Search over share of C replaced by Ge for the wanted mean nearest-neighbour distance of Sn3C5 (P-43m)

This part of the work searches over share of C replaced by Ge for Sn3C5 (P-43m) until its mean nearest-neighbour distance matches 1.846 Å to within 0.030 Å, using LDA calculations in CP2K. Only 0, 40, 60, 80 and 100 % are open to us as settings for the runs.

Starting from 40 %, we get 1.973 Å. Since the value is too high and one run can't show the direction, we checked 60 % as well, which gives 1.983 Å. Wrong direction. Switching to the other side, at 0 %, we get 1.835 Å. We are now within the tolerance of the target, so no further runs are needed. In total the search took three runs. If we interpolate between the runs, a value of exactly 1.846 Å corresponds to about 3.2 %.

For reference, the full set of runs follows in the order they were carried out.

| share replaced (%) | mean nearest-neighbour distance (Å) |
|---|---|
| 40 | 1.973 |
| 60 | 1.983 |
| 0 | 1.835 |